The task is to bring the volume per atom of Li3NbCu4O8 (C2/m) to 10.124 Å³, within 0.010 Å³, by changing the strain along [001] under uniaxial stress. Each run is a MACE-MPA-0 calculation in MACE 0.3.16. The available settings are -2.4, -1.2, 0, +1.2 and +2.4 %. Runs at any other setting are not possible.

We start at 0 %. The result is 10.078 Å³. So far the result is too low. Because stretching a crystal usually gives it more volume, the next setting is +1.2 %. It gives 10.130 Å³.

This meets the target. The search is over after two runs. By interpolation, the setting for exactly 10.124 Å³ is about +1.06 %.